Finding the pressure that gives Al2B4PN5 (P3m1) a desired lattice parameter c

Here the question is at which pressure the lattice parameter c of Al2B4PN5 (P3m1) comes to 19.0680 Å (within 0.1000 Å). Calculations with r2SCAN+D3(BJ) in VASP 6.6.1 provide the answer. Runs are available at 0, 1.5, 3 and 6 GPa and at no other settings.

Our first calculation was done at 0 GPa. It yields 20.5678 Å.

The value so far is too high. Since pressure usually shortens the lattice parameters, the next run moved to 3 GPa, which gave 19.0075 Å.

This meets the target of 19.0680 Å within the tolerance, which concludes the search.

An interpolation between the runs places a value of exactly 19.0680 Å at roughly 2.88 GPa.